# Share of Ag replaced by Pd as a control of the entropy at 298 K in Ag (fcc)

At which share of Ag replaced by Pd does the entropy at 298 K of Ag (fcc) come to 37.34 J/(K·mol of atoms), within 0.30 J/(K·mol of atoms)? We answer this with PET-OMAD-S calculations in UPET 0.3.1. Calculations are available only at 0, 25, 50, 75 and 100 %.

The first run, at 0 %, gives 40.63 J/(K·mol of atoms).

Because the first run, at the end of the range, produced a value above the target, the search continued on the only side left. The run at 50 % gave 37.49 J/(K·mol of atoms).

The result meets the target of 37.34 J/(K·mol of atoms) within the tolerance, ending the search after two runs.